At which biaxial strain in the (0001) plane does the strain normal to the plane of VW2N3 (R32) come to 1.335 %, within 0.100 %? I answered this with calculations using LDA in VASP. Only -2.4, -1.2, +1.2 and +2.4 % can be used as settings.

Starting at +2.4 %, I obtain -1.281 %.
The value so far is too low. Since a crystal that is stretched in a plane usually gets thinner across it, I moved to -1.2 %, which gave 0.648 %.
A straight line through the last two runs reaches the target at about -2.5 %. The nearest available setting is -2.4 %, which gives 1.299 %.
That is close enough to the target of 1.335 %, and no further runs were needed.

For reference, all of these runs are collected in the following table in the order I made them.

```
strain (%),normal strain (%)
2.4,-1.281
-1.2,0.648
-2.4,1.299
```